Among 13 crystals of space group R-3m that contain palladium, I searched for the one whose formation energy is -0.3552 eV/atom, with a tolerance of 0.0800 eV/atom. I calculated the formation energy for each candidate in turn using PBE in VASP 6.6.1.

For each candidate, the volume per atom is known from earlier calculations, as shown in the following table.

```
candidate   volume per atom (Å³)
MnPd                       15.21
Na4PdPtF12                 14.34
Li2Pd3SN8                  10.83
PdPt                       15.43
CoPdSe2                    18.60
Cs4PdPtF12                 21.84
Ni4CuPdSn2                 13.84
InCd2Ag4Pd                 18.90
NiPdSi4                    14.94
Cr3Pd5Pb2                  17.14
FePd                       13.92
Pd3GePb2                   19.66
VMn2Co6Pd3                 12.49
```

Earlier results for crystals of space group R-3m that contain palladium show that those with a larger volume per atom mostly have a lower formation energy. I used this to guide my choice.

1. The first candidate I calculated was CoPdSe2, and its formation energy came out as -0.1579 eV/atom.
2. Because the result was too high, I looked for a larger volume per atom and chose Pd3GePb2 at 19.66 Å³. I got -0.2529 eV/atom.
3. Using the last two results for a linear estimate, I expected the target at a volume per atom of about 20.80 Å³. Among the remaining crystals, Cs4PdPtF12 with 21.84 Å³ was the nearest, and its result was -2.1754 eV/atom.

In the end, the search gave no crystal in the range I needed. My results and the search rule placed the wanted volume per atom between 19.66 Å³ and 21.84 Å³, and none of the candidates still open to me has a value there. The nearest result I obtained belongs to Pd3GePb2, with -0.2529 eV/atom.